### How to find the pressure that gives Si2Ge (Imma) a wanted volume per atom

Here we search for the pressure that gives Si2Ge (Imma) a volume per atom of 19.060 Å³, with a tolerance of 0.060 Å³, by running LDA calculations in CP2K 2026.2. Runs are available at 0, 1.5, 3, 4.5 and 6 GPa and at no other settings.

Starting at 0 GPa, the calculation returns 20.247 Å³. Our current value is too high. Because pressure lowers the volume per atom, the next run uses 3 GPa, and the result is 19.621 Å³. The straight line through our last two points crosses the target near 5.7 GPa. Running at 6 GPa, the closest setting, gives 19.084 Å³. This is within the tolerance of the target, so the search ends here after three runs.